Band gap of Ga4In4Se7S (Pm) as a function of strain along [010] under uniaxial stress

This section finds the strain along [010] under uniaxial stress giving Ga4In4Se7S (Pm) a band gap of 1.103 eV, within 0.020 eV, using HSE06@PBE calculations in GPAW 26.7.0. The calculations use structures previously relaxed with r2SCAN+D3(BJ). The permitted settings are -2.4, -1.2, 0, +1.2 and +2.4 %. No other values can be requested.

At -1.2 %, the first calculation yields 1.309 eV. Since the result exceeds the target and one run cannot show the trend, -2.4 % is tried next. Result: 1.403 eV. A straight line through the last two runs reaches the target at about +1.4 %. The nearest available setting is +1.2 %, which gives 1.111 eV. This is within the tolerance, and the search ends.